Candidates: 10 crystals that contain gallium. Target bulk modulus: 53 GPa, within 5 GPa. Method: SevenNet-l3i5 in SevenNet, one candidate at a time.

The formation energy of every candidate is known from earlier calculations. It is listed below.

| candidate | structure | formation energy (eV/atom) |
|---|---|---|
| EuGaO3 | C2/m | -2.274 |
| AlGa5SbN5 | Cm | -0.243 |
| AlGaIn2Sb4 | Pmm2 | -0.132 |
| ScGaIn2O6 | P-6m2 | -2.097 |
| Li4AlGa3O8 | P1 | -2.209 |
| AlGa4InSb6 | P3m1 | -0.124 |
| Al2GaInO6 | Cm | -2.313 |
| Al2Ga4As3N3 | P3m1 | -0.219 |
| BaGa2Si2O8 | P-3 | -2.547 |
| Lu3GaO6 | R-3 | -3.226 |

For crystals that contain gallium, formation energy and bulk modulus tend to move in opposite directions. Earlier results show a higher formation energy mostly paired with a lower bulk modulus. This steers the choice. Candidate one is AlGaIn2Sb4. Result: 36 GPa. The value lies below the target. A candidate with a lower formation energy is needed. AlGa5SbN5, at -0.243 eV/atom, gives 53 GPa. This is the crystal sought. The search ends after two runs.